**Fermi velocity as a selection criterion for crystals of space group P-3m1 that contain niobium**

From a set of 10 crystals of space group P-3m1 that contain niobium, a crystal with a Fermi velocity of 3.690 ×10⁵ m/s, allowing a deviation of 0.200 ×10⁵ m/s, is to be found. Each candidate is calculated individually in CP2K at the PBE level. Earlier calculations provide the mean nearest-neighbour distance for each candidate. These values are collected below.

```
candidate  mean nearest-neighbour distance (Å)
TaNbC2                                   2.271
NbW2                                     2.781
Ta2Nb                                    2.849
HfNbC2                                   2.308
NbMoN2                                   2.199
LuNbTe2                                  2.907
NbAlTe2                                  2.920
Nb2W                                     2.813
NbMo2                                    2.771
YNbTe2                                   2.925
```

In earlier results for crystals of space group P-3m1 that contain niobium, the Fermi velocity is mostly lower when the mean nearest-neighbour distance is larger. The selection of candidates is based on this.

The calculation of NbW2 is carried out first and gives 7.802 ×10⁵ m/s. This result is above the target, so a crystal with a larger mean nearest-neighbour distance is taken next: YNbTe2, whose mean nearest-neighbour distance is 2.925 Å. It gives 2.847 ×10⁵ m/s. From the last two results, a linear estimate points to a mean nearest-neighbour distance of roughly 2.901 Å. Among those left, LuNbTe2 is closest with 2.907 Å. It returns 2.963 ×10⁵ m/s. The last result falls short of the target. A candidate with a smaller mean nearest-neighbour distance is therefore calculated: Nb2W (2.813 Å), which yields 4.917 ×10⁵ m/s. Drawing a straight line through the last two points, the target should sit near a mean nearest-neighbour distance of 2.872 Å. Ta2Nb is nearest among those left, with 2.849 Å, and comes out at 3.763 ×10⁵ m/s. With this result inside the tolerance, the crystal is identified as the one sought, after five runs.